## Finding the share of Pt replaced by Ir for a target density in Pt (fcc)

We look for the share of Pt replaced by Ir at which Pt (fcc) has a density of 22.2 g/cm³. A deviation of up to 0.1 g/cm³ is accepted. The calculations use PBEsol in Quantum ESPRESSO. The only settings that can be computed are 0, 25, 50, 75 and 100 %.

At 25 %, the first run gives 21.9 g/cm³. The value so far is too low. The direction of change is not yet known. A run at 75 % is made to find it. It gives 22.5 g/cm³. Drawing a straight line through the last two results gives about 50 % for the target. The nearest setting available is 50 %. It yields 22.2 g/cm³. The result falls inside the tolerance. The search is complete.